We search for the strain along [111] under uniaxial stress that brings the density of ScIn3N4 (Pm-3m) to 7.160 g/cm³ ± 0.010 g/cm³, using PBE in VASP 6.6.1. Only -2.4, -1.2, 0, +1.2 and +2.4 % can be used as settings for the runs.

The first run, at 0 %, gives 7.272 g/cm³.

The value so far is too high. Since stretching a crystal usually lowers its density, the next run uses +2.4 %, which gives 7.166 g/cm³.

This is within the tolerance, so the search ends after two runs.